**The pressure at which Al3BN4 (P3m1) reaches a target band gap**

To find where the band gap of Al3BN4 (P3m1) equals 5.201 eV within 0.006 eV, we vary the pressure and calculate each setting with SCAN in VASP 6.6.1. A relaxation with LDA provides the crystal structures used here. We compute this quantity only at 0, 2, 4 and 6 GPa.

The search begins at 0 GPa, which yields 5.108 eV.

Because the first run sits at an extreme setting and its value falls short of the target, every remaining candidate lies on one side. The next run uses 4 GPa and yields 5.200 eV. This result lies within the tolerance, and the search ends.